# A target substitution energy among boron-doped crystals that contain nitrogen

The search covers 12 boron-doped crystals that contain nitrogen and seeks a substitution energy of 1.084 eV, within 0.090 eV. Each step is one PBEsol calculation in the unnamed code. From earlier calculations, the candidates have the following changes in volume per atom:

| candidate | crystal structure | defect | change in volume (%) |
|---|---|---|---|
| Ti6CN5 | C2/m | B-doped, cell of 24 atoms | 1.4 |
| Ge3N4 | P31c | B-doped, cell of 28 atoms | -4.2 |
| Hf5C2N3 | R-3m | B-doped, cell of 30 atoms | 0.8 |
| ZrHfN2 | Pm | B-doped, cell of 24 atoms | 1.6 |
| Hf3CN2 | Immm | B-doped, cell of 30 atoms | 0.7 |
| ZnGeN2 | Pna2_1 | B-doped, cell of 32 atoms | -3.7 |
| Zr3InN2 | P6_3/mmc | B-doped, cell of 36 atoms | 1.3 |
| ZrHfTiN3 | Imm2 | B-doped, cell of 30 atoms | 1.2 |
| AgCSN | C2/c | B-doped, cell of 32 atoms | -1.6 |
| Ti4C3N | R-3m | B-doped, cell of 32 atoms | 1.0 |
| FeAg3C6N6 | P-31m | B-doped, cell of 32 atoms | 1.1 |
| Nb5C2N3 | P-6m2 | B-doped, cell of 40 atoms | 0.6 |

In earlier results for boron-doped crystals that contain nitrogen, changes in volume per atom and substitution energies mostly rise together. A larger change in volume per atom thus suggests a higher substitution energy. For B-doped Hf3CN2, the first candidate, the substitution energy is 0.769 eV. Since the value is too low, the next candidate has a larger change in volume per atom: B-doped Ti6CN5, with 1.4 %. Result: 2.778 eV. Linear estimate from the last two results: change in volume per atom about 0.8 %. The nearest remaining candidate, B-doped Hf5C2N3 at 0.8 %, gives 1.068 eV. This matches the target of 1.084 eV, so this crystal is the one sought. The search ends after three runs.